Searching crystals of three elements for a target elastic constant C12

One candidate at a time, calculations with MACE-MPA-0 in MACE determine the elastic constant C12 until one of 14 crystals of three elements gives 34.15 GPa within 5.00 GPa.

For each candidate, the mean nearest-neighbour distance is already known from earlier calculations:

```
candidate	structure	mean nearest-neighbour distance (Å)
LaYTe3	P3m1	3.1553
ZrNbMo2	Heusler	2.8541
Zr3Ta4C7	R3m	2.2645
LaYBr6	P-6	2.9517
Al3GaSe6	R3	2.5290
In4CuPd	I422	2.8231
Nb6GaIn	Pm-3	2.6643
Fe4Co3Rh	P4/mmm	2.4976
PrPd2Sb2	I4/mmm	2.8242
Ni2PdSn	F-43m	2.6491
ZnGeSe3	R-3	2.4545
LaCrSi	P4/nmm	2.6985
AlFeO3	R3c	1.9167
LaNdO3	P3m1	2.4152
```

Among crystals of three elements, a larger mean nearest-neighbour distance mostly goes with a lower elastic constant C12, according to earlier results. The search uses this to choose candidates.

Al3GaSe6 comes first and gives 56.62 GPa. Since the value lies above the target, the search picks Nb6GaIn, whose mean nearest-neighbour distance of 2.6643 Å is larger. It gives 71.51 GPa. Nb6GaIn moves the result away from the target, which shows that the mean nearest-neighbour distance alone does not decide the outcome. Since the value lies above the target, the search picks ZrNbMo2, whose mean nearest-neighbour distance of 2.8541 Å is larger. It gives 138.64 GPa. The step to ZrNbMo2 goes the wrong way despite the rule of thumb. The mean nearest-neighbour distance guides the search only roughly. Since the value lies above the target, the search picks LaYTe3, whose mean nearest-neighbour distance of 3.1553 Å is larger. It gives 37.18 GPa. The search ends here, after four runs, with this crystal as the answer.